We set out to find which pressure gives SrS (rock salt) a minimum direct gap of 3.007 eV, within 0.010 eV, by calculating with TPSS in Quantum ESPRESSO. Before any of these values were calculated, the structures were relaxed using r2SCAN. The choice is limited, as the calculations can be carried out only at 0, 1.5, 3 and 6 GPa.

A first calculation at 0 GPa comes out at 3.094 eV. The search began at an extreme setting, and the result came out too high. That leaves settings on one side only. Trying 1.5 GPa next gives 3.037 eV. Since the last step helped but did not reach the target, the following run is further along, at 3 GPa, with a result of 2.981 eV. The search ends without a match. The target of 3.007 eV lies between the results for 1.5 GPa and 3 GPa, which are neighbouring settings, but neither comes within the tolerance. The closer of the two is 3 GPa, at 2.981 eV, and a straight line between the two results would reach the target at about 2.3 GPa.